This section looks for the biaxial strain in the (001) plane at which NbCo2 (cubic Laves) has a density of states near the Fermi level of 1.68 states/eV per atom. A deviation of 0.01 states/eV per atom is allowed. The calculations use PBE in Quantum ESPRESSO. Runs are possible only at the following settings: -2, -1, 0, +1 and +2 %.

I started at 0 %. This gives 1.66 states/eV per atom. The result is below the target. With only one run, the direction is not yet known. A second run at -2 % gives 1.61 states/eV per atom. A straight line through the last two runs reaches the target at about +0.8 %. The nearest available setting is +1 %. It gives 1.68 states/eV per atom. The target of 1.68 states/eV per atom is met within the tolerance. The search took three runs.